### Target mean nearest-neighbour distance in crystals that contain arsenic

Goal: find one of 17 crystals that contain arsenic with a mean nearest-neighbour distance of 2.52 Å, within 0.01 Å. Candidates are calculated one by one with PET-MAD-S 1.6 in UPET 0.3.1.

Each candidate's mean atomic mass is already known. It is listed below.

```
candidate	structure	mean atomic mass (u)
AlIn3As3N	P3m1	76.28
Cu3AsSe4	Pmm2	72.68
AlGa2As2P	Pm	57.87
Al6Sb3As2P	P31m	59.00
CsSnAs	P6_3mc	108.85
Ga4AsP3	Pmm2	55.84
Ta2AsP	Imm2	116.95
Cu4BiAsP2S4	Pm	60.69
AlGaIn2As2P2	Pmm2	67.27
Ta2AsP	P-6m2	116.95
MgSnAs2	R3m	73.21
LuCuHgAs2	P3m1	117.79
Ga5AsP4	Cm	54.74
GaIn7As4P4	Pmm2	81.07
Ga4Sb3As2N3	Cm	69.67
Ga2In3AsP4	R3m	68.27
AlIn4SbAs5P	Cm	84.47
```

Earlier results for crystals that contain arsenic show that those with a higher mean atomic mass mostly have a larger mean nearest-neighbour distance. This guides the choice. Candidate 1 is Ga4Sb3As2N3, with a result of 2.16 Å. Too low. We pick a candidate with a higher mean atomic mass, Ta2AsP (Imm2) (116.95 u). The result is 2.55 Å. The result is above the target. Next is CsSnAs, whose mean atomic mass is lower, at 108.85 u. It gives 3.02 Å. Against the rule of thumb, CsSnAs moved away from the target. Other factors than mean atomic mass matter too. We go on. Result above target. Next candidate Cu3AsSe4, whose mean atomic mass of 72.68 u is lower. It gives 2.39 Å. A straight line through the last two results puts the target at a mean atomic mass of about 80.14 u. Among those left, GaIn7As4P4 comes nearest (81.07 u). It gives 2.53 Å. This crystal meets the target of 2.52 Å. The search ends here.